Among 16 crystals that contain aluminium, a crystal with a band gap of 4.1 eV, within 0.2 eV, is sought. The candidates are calculated individually with WC in GPAW. All calculations start from geometries previously relaxed with PBE. The table below gives the known mean atomic mass for every candidate.

```
candidate    structure  mean atomic mass (u)
TaNbAl2O8           Cm                  38.0
Al2GaInO6        P-3m1                  33.5
GaAlN2            P3m1                  31.2
ZnAlNi6C2       P4/mmm                  46.9
AlGaInP3          P3m1                  50.7
Al3BN4              Pm                  18.5
Al2InSbAs2          Cm                  73.4
Al3GaO6             R3                  24.7
Al4SbAs3            Cm                  56.8
AlInBi2            R3m                 139.9
Al6As5P           P31m                  47.3
Al4B4P7N            Cm                  23.9
Al3In3As4P2       C222                  65.6
AlSb5P6             Pm                  68.5
LaYAl2O6           R32                  37.8
AlIn2As3         I-4m2                  80.2
```

Previous calculations on crystals that contain aluminium show that a smaller band gap is mostly found together with a higher mean atomic mass. The next candidate is chosen with this in mind.

The first candidate is Al2InSbAs2, with a band gap of 0.5 eV. Being too low, the last result points to a lower mean atomic mass. Al3BN4, with 18.5 u, is calculated next and gives 4.1 eV. With this result inside the tolerance, the crystal is identified and the search stops.